The task is to find the strain along [100] under uniaxial stress at which TaNbCN (Cm) has a density of 11.021 g/cm³, to within 0.010 g/cm³. The calculations use PBE in VASP. Our choice is restricted to -2.4, -1.2, 0, +1.2 and +2.4 %, because these are the only settings at which a run can be done.

The starting run at +2.4 % comes out at 10.955 g/cm³.

The value so far is too low. Since stretching a crystal usually lowers its density, the next run uses 0 %, which gives 11.076 g/cm³.

Fitting a straight line through the last two results gives about +1.1 %. The next run is at +1.2 %, as close as we can get, and it gives 11.017 g/cm³.

This matches the target of 11.021 g/cm³ within the tolerance, so the search stops after three runs.